Target: formation energy of -0.543 eV/atom ± 0.050 eV/atom among 12 crystals that contain indium. Candidates are calculated one by one with PBEsol in VASP. Known mean nearest-neighbour distances of the candidates, from earlier calculations:

| candidate | mean nearest-neighbour distance (Å) |
|---|---|
| Al3Ga2InN6 (P3m1) | 1.925 |
| In3SbAsP (Imm2) | 2.640 |
| InCu3S3 (R-3) | 2.367 |
| Al2InSbN4 (Pm) | 1.960 |
| In3As2P (P6_3mc) | 2.592 |
| ZnAlInTe2S2 (C2) | 2.417 |
| InB3N4 (P3m1) | 1.605 |
| In2NiAuPd2 (P3m1) | 2.678 |
| In3AsO6 (R3) | 2.137 |
| Al3InAs2P2 (Pm) | 2.408 |
| VInO4 (P2/c) | 1.838 |
| InAg (Fd-3m) | 2.978 |

For crystals that contain indium, earlier results link mean nearest-neighbour distance and formation energy: where the mean nearest-neighbour distance is larger, the formation energy is mostly higher as well. This sets the order of the search. Run 1, VInO4: -2.081 eV/atom. To bring the value up, InAg is chosen for its larger mean nearest-neighbour distance (2.978 Å). Result: 0.093 eV/atom. A linear estimate puts the target at a mean nearest-neighbour distance of about 2.644 Å. In3SbAsP comes nearest with 2.640 Å and yields -0.124 eV/atom. A straight line through the last two results puts the target at a mean nearest-neighbour distance of about 1.987 Å. Nearest remaining: Al2InSbN4 (1.960 Å), which gives -0.511 eV/atom. This crystal meets the target within the tolerance. The search stops here.